## Share of Ge replaced by Si and the maximum zone-centre vibration frequency of Ge (diamond)

The share of Ge replaced by Si required for Ge (diamond) to have a maximum zone-centre vibration frequency of 436 cm⁻¹, within a tolerance of 20 cm⁻¹, is found through a series of PBE calculations in VASP 6.6.1. Runs can be carried out at 37.5, 50, 87.5 and 100 %, and at no other setting.

The search begins at 87.5 %, where the result is 491 cm⁻¹. As the value exceeds the target and the direction of change is not yet known, a further run at 37.5 % is made. It yields 391 cm⁻¹. Following a straight line through the two latest results leads to about 60 %. The nearest setting, 50 %, produces 400 cm⁻¹. No available setting meets the target within the tolerance. The target of 436 cm⁻¹ lies between the results for the neighbouring settings 50 % and 87.5 %, but neither result is close enough. The nearest is 50 %, with 400 cm⁻¹, and a linear interpolation between the two reaches the target at about 65 %.